I wanted one of 14 crystals of space group Cmc2_1 with a band gap of 3.15 eV, within 0.20 eV. The candidates were calculated one by one with PBE0@PBE in GPAW. For the geometries, I used structures that had already been relaxed with PBEsol, a different method.

The table lists the mean atomic mass of each candidate, which was known beforehand:

```
candidate   mean atomic mass (u)
Ga2InN3                       49
HfSi2C3                       45
Ba2InSbSe5                   101
ZnCd2S3                       64
Al3SbAs2                      59
ZnCd2Te3                     112
Si2P2O                        27
Na2SiO3                       20
Si2N2O                        20
Si2As2O                       44
Al3P2N                        26
Cd3TeS2                       88
K2S3                          35
GeSnSe2                       87
```

What helps here is that, in earlier results for crystals of space group Cmc2_1, a higher mean atomic mass has mostly come with a smaller band gap. So the mean atomic mass can guide which one to check. First up: Al3SbAs2, with a band gap of 2.72 eV. Too low means going to a lower mean atomic mass. For HfSi2C3 (mean atomic mass 45 u) the result is 1.44 eV. HfSi2C3 went in the opposite direction to what the mean atomic mass suggested, so the mean atomic mass is only a rough guide. Since the result is below the target, I picked a crystal with a lower mean atomic mass, Si2N2O with 20 u, and got 7.26 eV. The linear estimate from the last two results is a mean atomic mass of about 38 u. K2S3 comes closest among those left, with 35 u, and gives 3.05 eV. It's within the tolerance, so this is the one. Total: four runs.